To find the pressure at which SiS2 (P3_221) has a density of 2.54 g/cm³ (within 0.02 g/cm³), I did a series of r2SCAN+D3(BJ)-ATM runs with the unnamed plane-wave code. I should mention that I'm limited to 0, 1.5, 3 and 4.5 GPa, and runs at any other setting aren't possible.

To begin with I did a run at 0 GPa and got 2.40 g/cm³. Because pressure raises the density, a value that is too low tells you which side of the range to search. I therefore went to 3 GPa and got 2.57 g/cm³. Since the target falls between what 0 GPa and 3 GPa gave, I did a run at 1.5 GPa, which lies between the two, and got 2.49 g/cm³. None of the available settings gets within the tolerance. The target of 2.54 g/cm³ sits between the results for 1.5 GPa and 3 GPa, adjacent settings, and the better of them is 3 GPa with 2.57 g/cm³. A linear interpolation suggests the target would be reached at about 2.4 GPa.